The target is an ionisation energy of 4.949 eV, with a tolerance of 0.050 eV. We compute candidates from 10 films with (11-20) faces one after the other, using PBE+D3(BJ) in CP2K 2026.2. The crystal structures stem from an earlier relaxation with PBEsol. The table below lists the band gap of each candidate from earlier calculations.

| candidate | crystal structure | film | band gap (eV) |
|---|---|---|---|
| InGaZnO4(11-20) | R3m | 8.3 Å | 1.41 |
| Mg2Zn2TeSe3(11-20) | – | 8 Å, Te at the surface | 2.38 |
| GaCuO2(11-20) | P6_3/mmc | 4.5 Å | 0.56 |
| Zn3HgS4(11-20) | P3m1 | 5.8 Å | 2.18 |
| Si2GeC(11-20) | P3m1 | 3.4 Å | 0.58 |
| GaAs(11-20) | wurtzite | 12.0 Å | 1.18 |
| AlGaInAs3(11-20) | P3m1 | 8.2 Å | 1.12 |
| Mg5Zn3Sn2O10(11-20) | – | 8 Å, Sn at the surface | 2.46 |
| AlBN2(11-20) | P3m1 | 8.6 Å | 2.68 |
| GaIn2N3(11-20) | P3m1 | 3.4 Å | 1.36 |

The choice follows a trend seen in earlier results for films with (11-20) faces. Those with a larger band gap mostly also have a higher ionisation energy. The first candidate is Mg2Zn2TeSe3(11-20), and its ionisation energy comes out as 5.731 eV. Since the result is too high, we go to a smaller band gap: AlGaInAs3(11-20), at 1.12 eV, gives 4.953 eV. The result lies within the tolerance. We take this crystal as the answer and end the search.